### Searching crystals of space group R3m that contain oxygen for a target band gap

We search 12 crystals of space group R3m that contain oxygen for a band gap of 3.4 eV within 0.2 eV, computing one candidate at a time with LDA in GPAW. All calculations use geometries relaxed beforehand with PBEsol. You start from the known mean atomic masses of the candidates, listed below.

| candidate | mean atomic mass (u) |
|---|---|
| PbTiO3 | 60.6 |
| ScInCdO4 | 48.0 |
| GaInO3 | 46.5 |
| Al2O3 | 20.4 |
| YAgSeO | 72.9 |
| RbBrO3 | 42.7 |
| NaCNO | 16.3 |
| AgCNO | 37.5 |
| GaInO2 | 54.1 |
| InAgSO | 67.7 |
| Ti3GeO8 | 28.7 |
| YAuSeO | 95.2 |

Past results for crystals of space group R3m that contain oxygen guide the search. In these crystals a higher mean atomic mass mostly means a smaller band gap.

The search begins with ScInCdO4. The calculation yields a band gap of 1.2 eV. That is too low, so the next candidate has a lower mean atomic mass: Al2O3, with 20.4 u. It gives 4.1 eV. A straight line through the two latest results reaches the target at a mean atomic mass of about 27.1 u. The best match left is Ti3GeO8 (28.7 u), and it yields 3.5 eV. The value is close enough to 3.4 eV, so this crystal is the answer.